## Finding a crystal with a chosen formation energy among crystals of space group Cm

In this example we had 10 crystals of space group Cm and wanted to find one with a formation energy of -0.730 eV/atom, within 0.020 eV/atom. We calculated the formation energy with PBEsol in VASP, one candidate at a time.

The following table shows the volume per atom for each candidate, taken from earlier calculations.

| candidate | volume per atom (Å³) |
|---|---|
| Co2NiPt5Si8 | 13.6 |
| AlIn5As6 | 27.3 |
| Ag2HgSnSe3S | 26.4 |
| ZnCd7S8 | 24.1 |
| Co4Ni2PtIrSi8 | 12.3 |
| SiSnPb | 31.0 |
| CoNi2RuSi8 | 13.2 |
| Zn2SnO3 | 14.6 |
| BeCd5SeS5 | 23.3 |
| In2Sb2Te3S3 | 27.4 |

Our choice was guided by earlier results for crystals of space group Cm. In those, a larger volume per atom had mostly come with a higher formation energy.

As the first candidate we took Ag2HgSnSe3S. The result was -0.212 eV/atom.

Since the value was too high, the next candidate needed a smaller volume per atom. We took Co2NiPt5Si8 (13.6 Å³), which gave -0.722 eV/atom.

That was close enough, and we had found the crystal we were after.